The aim is to find, among 11 crystals of four elements, one with a band gap of 6.58 eV within 0.20 eV. Candidates are calculated one by one using G0W0@PBE in VASP. All structures were first relaxed with PBEsol and then used unchanged in the calculations. The table below gives the known mean atomic mass of every candidate.

```
candidate              mean atomic mass (u)
MgZnTl2H6 (Fm-3m)                      50.4
ZrTiPd2Sn2 (P-4m2)                     98.2
RbLiMgF4 (P4/mmm)                      27.5
SrCaPI (Pmm2)                          71.4
ZrHfSe2O2 (Pmm2)                       76.6
AlGaIn2S6 (Cm)                         51.9
BaZrB2O6 (R-3)                         34.6
Rb2SnBr4Cl2 (I4/mmm)                   75.6
Li2TaSbO6 (R3)                         41.3
Na2MgSeS (I2_12_12_1)                  36.3
Cs2NaScI6 (Fm-3m)                     109.5
```

Among crystals of four elements, a higher mean atomic mass has mostly gone with a smaller band gap in earlier results. The search uses this to decide which candidate to try.

The first candidate is MgZnTl2H6, with a calculated band gap of 1.74 eV. As the value falls short of the target, a crystal with a lower mean atomic mass is chosen next. This is BaZrB2O6, at 34.6 u, and the result is 6.65 eV. With this result inside the tolerance, the crystal sought has been found.